Which biaxial strain in the (010) plane gives InPd2Sb (Pmma) a density of 9.000 g/cm³, within 0.005 g/cm³? Runs with CHGNet 0.3.0 in the chgnet package are carried out until this is settled. Runs are available at -2, -1, 0, +1 and +2 % and at no other settings.

We begin at 0 % and obtain 9.022 g/cm³. Because the current value is too high and stretching a crystal usually lowers its density, the setting is moved accordingly. The run at +1 % gives 9.002 g/cm³. Since this is within the tolerance, the search is complete.